The task is to find the biaxial strain in the (100) plane at which LaVO4 (I4_1/amd) has a minimum direct gap of 3.041 eV, within 0.007 eV. Each trial is a PBE calculation in Quantum ESPRESSO. The settings at which a run can be made are -1, 0, +1 and +2 %, and none besides.

The first run, at -1 %, gives 3.061 eV.

The opening run, at an extreme setting, gave too high a value. That leaves settings on a single side. Next is 0 %, with a result of 3.024 eV. The neighbouring settings -1 % and 0 % give results on either side of the target of 3.041 eV, and neither is within the tolerance. Of the two, 0 % comes closer, with 3.024 eV. If the result varied linearly between them, the target would be reached at about -0.5 %.